Among 12 crystals that contain indium, one is sought whose band gap is 1.374 eV within 0.050 eV. Calculations with LDA in VASP are run on one candidate after another. The geometries used here had been relaxed with PBE first.

The mean atomic mass of each candidate is known in advance and listed here.

```
candidate           mean atomic mass (u)
AlIn4Sb3As2 (R3m)                  100.1
In2Pd3Ge (R-3m)                    103.6
Zn2InAgSe4 (Cm)                     83.7
GaInN2 (Pmc2_1)                     53.1
Sc2AlInN4 (I-4m2)                   36.0
InCuO2 (Pna2_1)                     52.6
Al3GaIn2Sb6 (P3m1)                  92.6
AlIn2As3 (P3m1)                     80.2
Al2GaIn3N6 (C2/m)                   46.0
LiInAg6O4 (R-3m)                    69.4
Ga3InN4 (Pm)                        47.5
KInSe2 (I-42d)                      78.0
```

Among crystals that contain indium, a higher mean atomic mass has mostly gone with a smaller band gap in earlier results. That guides the choice here. The first candidate is LiInAg6O4. Its band gap comes out at 0.652 eV. The last result sits below the target. Next comes Sc2AlInN4, with its lower mean atomic mass of 36.0 u, and it gives 1.349 eV. This is the one. No further candidates are needed.